Task: set the biaxial strain in the (001) plane so that the volume per atom of Pt2Ru3 (I4/mmm) is 14.625 Å³, within 0.020 Å³. Method: PBE. Program: VASP 6.6.1. The available settings are -0.8, 0, +0.8 and +1.6 %. No other setting can be run.

The search starts at +1.6 %. The result is 14.738 Å³. Result so far: too high. From physics, stretching a crystal usually gives it more volume. The search therefore continues with +0.8 %, which gives 14.619 Å³. This is close enough. The search stops.